Screening crystals that contain nitrogen by density

The task is to find, among 12 crystals that contain nitrogen, a crystal with a density of 7.775 g/cm³, to within 0.200 g/cm³. Each candidate is calculated separately with PBEsol in VASP 6.6.1. The table below gives the mean atomic mass of each candidate, which is known in advance.

\begin{tabular}{lrr}
\hline
candidate & structure & mean atomic mass (u) \\
\hline
Zr2CN4 & P-3m1 & 35.8 \\
NaLiSi4N6 & Cm & 18.9 \\
Ga3AsN2 & Imm2 & 52.0 \\
Zr4NbN5 & I4/mmm & 52.8 \\
La2BiN & P4/nmm & 125.2 \\
Sc2Al2GaN5 & R3m & 28.4 \\
GePN3 & Amm2 & 29.1 \\
ZrMo2N3 & Cmc2\_1 & 54.2 \\
GaB4N5 & R3m & 18.3 \\
GaN & zinc blende & 41.9 \\
HfTiCN & P4/mmm & 63.1 \\
TaN & rock salt & 97.5 \\
\hline
\end{tabular}

Among crystals that contain nitrogen, a higher mean atomic mass has mostly gone with a higher density in earlier results. This helps us decide which candidate to try. The first candidate is ZrMo2N3, which gives 8.540 g/cm³. Too high. To bring the value down, we move to a lower mean atomic mass. The next candidate is GaN with 41.9 u, and it gives 6.118 g/cm³. Following the straight line through the last two results leads to a mean atomic mass near 50.3 u. The best match left is Ga3AsN2, at 52.0 u. Its value is 5.984 g/cm³. For Ga3AsN2 the value went the wrong way, although the rule of thumb said otherwise. The mean atomic mass alone does not decide the outcome, and we continue. We are below the target, so the next crystal should have a higher mean atomic mass. Zr4NbN5 fits, with 52.8 u, and gives 7.595 g/cm³. This is within the tolerance of the target, so this crystal is the one we were looking for.